The aim is to find the pressure at which NbInS4 (R-3m) attains a density of 5.977 g/cm³, to within 0.060 g/cm³. Calculations with PBEsol in GPAW 26.7.0 provide the answer. We restrict the runs to 0, 5, 10 and 20 GPa, and no intermediate settings are computed.

We begin at 0 GPa and obtain 4.712 g/cm³. The search now has a value that is too low. Because pressure raises the density, it turns to 10 GPa, and this run produces 5.208 g/cm³.

The two most recent runs define a straight line that meets the target at about 25.5 GPa. The run at 20 GPa, the nearest available setting, gives 6.008 g/cm³. This meets the target of 5.977 g/cm³ within the tolerance, so no further runs are needed.